## Finding the biaxial strain in the (100) plane that gives SiO2 (I4_1/amd) the desired minimum direct gap

At which biaxial strain in the (100) plane does the minimum direct gap of SiO2 (I4_1/amd) come to 5.92 eV, within 0.06 eV? The question was answered with PBEsol calculations carried out in FLEUR. Runs are available at 0, +1.5, +3 and +4.5 % and at no other settings, which means the setting in question can only be one of these.

The first run, at 0 %, gives 6.75 eV. The first run sat at one end of the available settings, and its value came out too high. That left settings on one side only, so the search moved to +3 %, which gave 5.92 eV. This lies within the tolerance, so the search ends here after two runs.